Sought is the crystal among 15 crystals of space group P3m1 with a formation energy of -0.87 eV/atom, within 0.09 eV/atom. The formation energy is calculated one candidate at a time with MACE-MPA-0+D3(BJ) in MACE 0.3.16. For each candidate, the volume per atom from previous calculations is shown in the table below.

```
candidate,volume per atom (Å³)
SnSeS,23.993
AlAgTe2,26.339
SiPbN2,15.867
MgZnCd2S4,23.068
Si3SnO8,19.628
Al4In4Te2Se3S3,27.581
Mg2ZnTe2S,28.522
Al2GaAsP2,20.981
AlGaSeS,23.308
ScGaIn2Sb4,33.191
K2NaNb3S9,22.959
MgZn5S6,19.968
MgZnCdS3,22.324
Al3Sb2As,26.645
BaZr2TiPb2O9,14.150
```

Earlier results for crystals of space group P3m1 show that those with a larger volume per atom mostly have a higher formation energy. This is used to guide the choice of candidates.

1. The search starts with AlAgTe2, for which -0.19 eV/atom is obtained.
2. This is too high, so a crystal with a smaller volume per atom is taken next: K2NaNb3S9, with 22.959 Å³. It gives -1.00 eV/atom.
3. The linear estimate based on the last two results is a volume per atom of 23.501 Å³. AlGaSeS, with 23.308 Å³, is the closest candidate left, and -0.72 eV/atom is obtained.
4. Since the value is too high, MgZnCd2S4 is calculated next for its smaller volume per atom of 23.068 Å³. The result is -0.91 eV/atom.

This crystal is therefore the one that was sought, and the search ends.